The volume per atom of Zr7HfN8 (I4/mmm) is to be brought to 12.15 Å³, within 0.01 Å³, by a suitable choice of strain along [100] under uniaxial stress. The calculations use PET-OMat-S in UPET. Calculations can be run only at the settings -1, 0, +1 and +2 %, so the answer has to be taken from among these values.

The result of the first run, at 0 %, is 12.07 Å³. Here the value is too low, and stretching a crystal usually gives it more volume. This points to +2 % as the next setting, which yields 12.23 Å³. A linear estimate from the last two results places the target near +1.0 %, so the next run is at +1 %, the closest setting. It gives 12.15 Å³. The target, 12.15 Å³, is reached within the tolerance, so the search ends.